Here the goal is a density of states near the Fermi level of 0.38 states/eV per atom, to within 0.01 states/eV per atom, and the candidates are 8 crystals of space group P4/nmm that contain nitrogen. Using r2SCAN in the unnamed plane-wave code, we calculate them one at a time. Earlier calculations already give the mean nearest-neighbour distance of each candidate, as listed below.

| candidate | mean nearest-neighbour distance (Å) |
|---|---|
| TiMo2N | 2.20 |
| AlNiBN | 1.67 |
| RuWN | 2.30 |
| ZrTaN | 2.15 |
| ZrVN | 2.11 |
| NbCrN | 2.07 |
| ZrRuN | 2.13 |
| TaNbN | 2.24 |

Previous results give us a rule of thumb for crystals of space group P4/nmm that contain nitrogen. When their mean nearest-neighbour distance is larger, their density of states near the Fermi level is mostly higher too, and this guides the choice.

First up is TiMo2N, and its density of states near the Fermi level is 0.57 states/eV per atom. The result is above the target, so we turn to a crystal with a smaller mean nearest-neighbour distance, namely NbCrN (2.07 Å), which gives 0.36 states/eV per atom. A straight line through the last two results puts the target at a mean nearest-neighbour distance of about 2.08 Å. Of the crystals left, ZrVN comes closest, at 2.11 Å, and it gives 0.38 states/eV per atom. That matches the target of 0.38 states/eV per atom, so this crystal is the one the search was after.